Calculations with revTPSS in VASP were run on one candidate at a time to find which of 12 crystals of four elements had an effective hole mass of 1.9 mₑ, within 0.1 mₑ. Structural relaxation had been done earlier with r2SCAN, and those structures were used as input. Values of minimum direct gap for each candidate, taken from earlier calculations, were as follows.

```
candidate    structure  minimum direct gap (eV)
ScAlIn2N4         C2/m                    1.831
WSi2GeO8          P3m1                    2.597
Zn2Cd4Se3S3       P3m1                    0.922
Lu2BeP2S         P-6m2                    1.419
Mg2Cd4Se3S3       P3m1                    1.295
NaLaSi2O6       P4/mmm                    4.203
Ba3SrNb2O9    P6_3/mmc                    3.554
GaPbBO4           Pnma                    3.384
AlFe2BiO6           R3                    0.865
ZnSn2PbO6           R3                    1.980
Zn3CdSe3S          R3m                    1.329
LaHfNO2           Pmma                    1.259
```

Earlier results for crystals of four elements showed that those with a larger minimum direct gap mostly had a larger effective hole mass. This guided the choice of candidates.

The search began with Zn3CdSe3S, whose effective hole mass came out as 0.3 mₑ.

The value was too low. The search moved to a larger minimum direct gap with GaPbBO4 (3.384 eV), which gave 3.0 mₑ.

A straight line through the last two results gave about 2.547 eV for the minimum direct gap at the target. The candidate left closest to this was WSi2GeO8, at 2.597 eV, and it gave 2.2 mₑ.

A straight line through the last two results put the target at a minimum direct gap of about 2.302 eV. Of the remaining candidates, ZnSn2PbO6 came nearest, with 1.980 eV, and it gave 1.7 mₑ.

The search ended without a match. Based on the results so far and the rule that guided the search, the wanted crystal was expected to have a minimum direct gap between 1.980 eV and 2.597 eV, but none of the untried candidates fell in that range. The closest result was that of ZnSn2PbO6, at 1.7 mₑ.